## Which of the crystals that contain zinc has the required effective electron mass?

We are given 11 crystals that contain zinc and wish to find one whose effective electron mass lies within 0.020 mₑ of 0.124 mₑ. The effective electron mass is computed for a single candidate at a time, with GLLB-SC in GPAW 26.7.0. All geometries were taken from earlier relaxations with PBEsol. For each candidate the band gap has been calculated before, and the values are listed in the table.

\begin{tabular}{lr}
\hline
candidate & band gap (eV) \\
\hline
ZnS (zinc blende) & 3.745 \\
Zn3CdTe4 (Cm) & 1.752 \\
ZnCdTeSe (Pmm2) & 1.370 \\
Mg3ZnSeS3 (Pmm2) & 4.819 \\
MgZnPI (Pm) & 1.799 \\
ZnHgSeS (R3m) & 0.972 \\
ZnHgS2 (P-4m2) & 1.469 \\
ZnCdHg2S4 (P3m1) & 1.185 \\
ZnPbSeS (R3m) & 1.856 \\
Mg3ZnF8 (Immm) & 9.719 \\
MgZnF4 (I4\_1md) & 8.483 \\
\hline
\end{tabular}

For crystals that contain zinc, earlier results indicate that the effective electron mass is mostly larger where the band gap is larger. We let this steer the search. The first candidate is Mg3ZnSeS3, whose effective electron mass comes out at 0.275 mₑ. Too high, so a smaller band gap is wanted. We take ZnPbSeS (1.856 eV), which yields 0.497 mₑ. With ZnPbSeS the value has moved the wrong way, which shows that the band gap is not the only factor. We carry on with the search. Since the value is too high, we choose ZnCdHg2S4, with a smaller band gap of 1.185 eV, and obtain 0.107 mₑ. This is the crystal we were looking for, so the search ends here.